The question is at which pressure the volume per atom of InCuAg2Au (R3m) reaches 16.15 Å³, within 0.04 Å³. Calculations with PBEsol in VASP 6.6.1 answer it. Calculations are available only at 0, 2, 4 and 6 GPa.

The first setting tried is 0 GPa. The calculation gives 16.91 Å³. The last value was too high. It is known that pressure lowers the volume per atom. We therefore try 2 GPa. With this setting the result is 16.62 Å³. The last two runs define a straight line. That line meets the target at about 5.2 GPa. The next run is at the nearest available setting, 6 GPa, and gives 16.13 Å³. This value is close enough to 16.15 Å³. The search ends after three runs.